## Tuning the density of Ti5Co11 (P4mm) by biaxial strain in the (100) plane

This page records a search for the biaxial strain in the (100) plane that brings the density of Ti5Co11 (P4mm) to 7.67 g/cm³ (tolerance 0.01 g/cm³), using PET-OMat-S as implemented in UPET 0.3.1. Calculations are available only at -0.8, 0, +0.8 and +1.6 %.

Starting at −0.8 %, the calculation returns 7.75 g/cm³.

The result up to this point is too high. Given that stretching a crystal usually lowers its density, the setting 0 % is taken next, and it gives 7.71 g/cm³.

According to a straight line through the last two values, the target should be met at roughly +0.80 %. The run at +0.8 %, the nearest setting available, gives 7.67 g/cm³.

This value meets the target within the tolerance, and the search is therefore complete.